## Setting the density of NbSn2Se3S3 (P3m1) by biaxial strain in the (0001) plane

This memo records a search for the biaxial strain in the (0001) plane at which NbSn2Se3S3 (P3m1) has a density of 5.291 g/cm³, within 0.020 g/cm³, using rev-vdW-DF2 in CP2K. The set of permitted settings is -4.5, -3, -1.5 and 0 %. Runs outside this set are not possible.

A first calculation at 0 % returns 5.194 g/cm³. Value so far: too low. Known behaviour: stretching a crystal usually lowers its density. Next setting: −1.5 %, result 5.290 g/cm³. This is within tolerance of the target, and the search ends.